We ask what biaxial strain in the (001) plane brings the effective hole mass of LiCu4BiO4 (C2) to 1.59 mₑ, allowing a deviation of 0.01 mₑ. The answer is sought through calculations with PBEsol in VASP. Runs are possible at no settings other than -1.5, -1, -0.5 and 0 %, so the question can be answered only to within the spacing of this set.

At -1 %, the starting point, the result is 1.55 mₑ. This is too low, and since a single run does not show which way to go, a second run is made at -1.5 %. It gives 1.59 mₑ. This lies within the tolerance, and the search ends here.